This memo records a search among 14 films that contain selenium for an ionisation energy of 4.810 eV within 0.060 eV, calculating one candidate at a time with rSCAN in VASP 6.6.1. Before these calculations, all structures had been relaxed with PBEsol. Band gap for each candidate, from earlier calculations:

| candidate | crystal structure | film | band gap (eV) |
|---|---|---|---|
| HgPb3Te3Se(010) | Amm2 | 6.1 Å | 0.68 |
| Ge4SnTe3Se2(010) | Cm | 6.2 Å | 0.56 |
| ZnHgSeS(11-20) | P3m1 | 6.1 Å | 1.87 |
| Ge2SnSe3(11-20) | P3m1 | 8.0 Å | 0.88 |
| Sb4Te3Se3(010) | C2/m | 8.3 Å | 1.03 |
| Cd2HgSeS2(11-20) | P3m1 | 8.4 Å | 1.56 |
| Ge2SnTe2Se(11-20) | P3m1 | 4.2 Å | 0.82 |
| Pb2SeS(100) | Pmn2_1 | 8.6 Å | 1.26 |
| AlAgSe2(110) | I-42d | 10.4 Å | 2.06 |
| Sn2PbTe2Se(11-20) | P3m1 | 8.8 Å | 0.79 |
| Ag2Se(100) | P2_12_12_1 | 9.0 Å | 1.45 |
| Pb5Te2Se3(100) | C2/m | 12.7 Å | 1.14 |
| CdSe(10-10) | wurtzite | 11.2 Å | 1.56 |
| Si2SeO3(0001) | – | 7 Å, Se at the surface | 2.80 |

Guide for films that contain selenium: a larger band gap mostly means a higher ionisation energy, according to earlier results.

Candidate 1: ZnHgSeS(11-20). Result: 6.127 eV. Since the value exceeds the target, Sn2PbTe2Se(11-20) is chosen next for its smaller band gap of 0.79 eV. Result: 4.712 eV. By a linear estimate from the last two results, the target lies at a band gap near 0.86 eV. Ge2SnSe3(11-20), at 0.88 eV, is the closest remaining candidate and gives 4.949 eV. The last value is too high. Moving to a smaller band gap, the next candidate is Ge2SnTe2Se(11-20), with 0.82 eV. It gives 4.777 eV. This crystal meets the target of 4.810 eV within tolerance. The search ends after four runs.